At which biaxial strain in the (010) plane does the density of Zr3Hf3C2N2 (Pm) reach 9.969 g/cm³, within 0.020 g/cm³? We answer this with LDA calculations in the unnamed plane-wave code. Only the settings -0.8, 0, +0.8 and +1.6 % are available, so the search is limited to these values.

The search opens with a run at +0.8 %, which gives 10.042 g/cm³.

Because stretching a crystal usually lowers its density and the current value is too high, the next setting to try is +1.6 %. This yields 9.921 g/cm³.

Between the neighbouring settings +0.8 % and +1.6 % lies the target of 9.969 g/cm³, and neither result is within the tolerance. The nearest is +1.6 %, at 9.921 g/cm³. Linear interpolation between the two results places the target at roughly +1.28 %.